The aim is to determine at which pressure the band gap of SiSn (wurtzite) reaches 0.351 eV, within 0.004 eV. This is addressed with calculations at the LDA level in CP2K 2026.2. Calculations are available only at 0, 1, 2 and 4 GPa.

Initially, a run is made at 0 GPa. It returns 0.310 eV. A value that is too low at the very edge of the range leaves only one direction open. Accordingly, 2 GPa is tried next, with a result of 0.383 eV. A straight line through the two most recent results suggests the target near 1.1 GPa. The closest available setting is at 1 GPa, and there the value is 0.348 eV. This meets the target of 0.351 eV. The search ends at 1 GPa, with 0.348 eV, after three runs.